To find a crystal with a band gap of 1.8 eV, within 0.1 eV, among 9 crystals that contain selenium, the candidates are calculated successively with HSE06 in VASP.

Earlier calculations provide the formation energy for every candidate, as given in the following table.

```json
[
  {"candidate": "CdCu2SnSe2S2", "structure": "C2", "formation energy (eV/atom)": -0.51},
  {"candidate": "RhIr3Sb4Se4", "structure": "R3", "formation energy (eV/atom)": -0.70},
  {"candidate": "Li3NbTe3Se", "structure": "R3m", "formation energy (eV/atom)": -0.89},
  {"candidate": "Zn6SeS5", "structure": "P-62m", "formation energy (eV/atom)": -0.59},
  {"candidate": "Pb2TeSe", "structure": "C2/m", "formation energy (eV/atom)": -0.53},
  {"candidate": "AlAgSe2", "structure": "P-4m2", "formation energy (eV/atom)": -0.74},
  {"candidate": "Mg3ZnTeSe2S", "structure": "Amm2", "formation energy (eV/atom)": -1.14},
  {"candidate": "AlAgSeS", "structure": "I2_12_12_1", "formation energy (eV/atom)": -0.83},
  {"candidate": "Cd6SeS5", "structure": "P-62m", "formation energy (eV/atom)": -0.56}
]
```

Among crystals that contain selenium, a higher formation energy has in earlier results mostly gone together with a smaller band gap. The search draws on this tendency.

1. For Zn6SeS5, the first candidate, the calculation yields 1.3 eV.
2. Since the value falls short of the target, the next candidate should have a lower formation energy. The choice falls on AlAgSe2 (-0.74 eV/atom), which gives 1.8 eV.

The calculation for AlAgSe2 gives 1.8 eV, which meets the target after two runs.